The question is which of 12 crystals that contain tantalum reaches a density of 10.773 g/cm³, with a tolerance of 0.200 g/cm³. Candidates are calculated individually with SCAN in VASP.

The candidates and their known mean atomic mass are as follows.

```json
[
  {"candidate": "Ba2ScTaO6", "structure": "Pmm2", "mean atomic mass (u)": 59.7},
  {"candidate": "ZrTaSi", "structure": "P4/nmm", "mean atomic mass (u)": 100.1},
  {"candidate": "TiTaSi", "structure": "P4/nmm", "mean atomic mass (u)": 85.6},
  {"candidate": "TaGa2Ni", "structure": "I4/mmm", "mean atomic mass (u)": 94.8},
  {"candidate": "TaVC2", "structure": "P4/mmm", "mean atomic mass (u)": 64.0},
  {"candidate": "TaW4", "structure": "R-3m", "mean atomic mass (u)": 183.3},
  {"candidate": "Ta2Nb3VN6", "structure": "P3", "mean atomic mass (u)": 64.6},
  {"candidate": "TaB2", "structure": "P6/mmm", "mean atomic mass (u)": 67.5},
  {"candidate": "TaNb2N3", "structure": "R32", "mean atomic mass (u)": 68.1},
  {"candidate": "TaNbC2", "structure": "Pmm2", "mean atomic mass (u)": 74.5},
  {"candidate": "TaAl", "structure": "P4/mmm", "mean atomic mass (u)": 104.0},
  {"candidate": "TaNb4VN6", "structure": "P-6", "mean atomic mass (u)": 57.3}
]
```

The choice is guided by earlier results for crystals that contain tantalum: a higher density is mostly found where the mean atomic mass is higher.

1. The first candidate is Ta2Nb3VN6, with a density of 9.739 g/cm³.
2. Since the value is below the target, a crystal with a higher mean atomic mass is chosen next. This is TaNbC2 (74.5 u), which gives 10.806 g/cm³.

This crystal is the one that was looked for, and the search ends here.